Choice of the biaxial strain in the (100) plane for a given minimum direct gap of LaLuAl2O6 (I-42m)

At which biaxial strain in the (100) plane does the minimum direct gap of LaLuAl2O6 (I-42m) reach 4.51 eV, within 0.02 eV? We answer this with r2SCAN calculations in the unnamed code. The crystal structures were relaxed beforehand with PBEsol. Runs are possible only at -2.4, -1.2, 0, +1.2 and +2.4 %.

First run: 0 %, giving 4.40 eV. The value is below the target. To find the direction, we run at +2.4 % and get 4.16 eV. Drawing a straight line through the last two results gives about -1.1 %. At -1.2 %, the nearest setting, the result is 4.45 eV. A linear estimate from the last two runs puts the target near -1.9 %. We run at -2.4 %, the closest setting, and get 4.50 eV. The target is met within the tolerance, and the search is complete.

All runs described above are listed here in order.

| strain (%) | minimum direct gap (eV) |
|---|---|
| 0 | 4.40 |
| 2.4 | 4.16 |
| -1.2 | 4.45 |
| -2.4 | 4.50 |